TaIrO4 (P2_1/c): reaching a set lattice parameter c by adjusting pressure

For TaIrO4 (P2_1/c), I want to know at which pressure the lattice parameter c equals 4.877 Å to within 0.004 Å. I run the unnamed code with r2SCAN+D3(BJ)-ATM at a series of settings to find out. For this question I am limited to the settings 0, 5, 10, 15 and 20 GPa, and I cannot place runs between them.

My first calculation was at 0 GPa. The result is 4.964 Å. The value so far was too high. Since pressure usually shortens the lattice parameters, I moved to 5 GPa, on the side this points to, and obtained 4.938 Å.

From a straight line through the two most recent points, the target should be near 16.7 GPa. Running at 15 GPa, the closest available setting, gives 4.891 Å. A straight line through the last two runs reaches the target at about 18.0 GPa. The nearest available setting is 20 GPa, which gives 4.870 Å. The results for 15 GPa and 20 GPa, two neighbouring settings, bracket the target of 4.877 Å, but both are outside the tolerance, so the search ends without a match. My closest result is 4.870 Å, for 20 GPa. A straight line between the two results meets the target at about 18.3 GPa.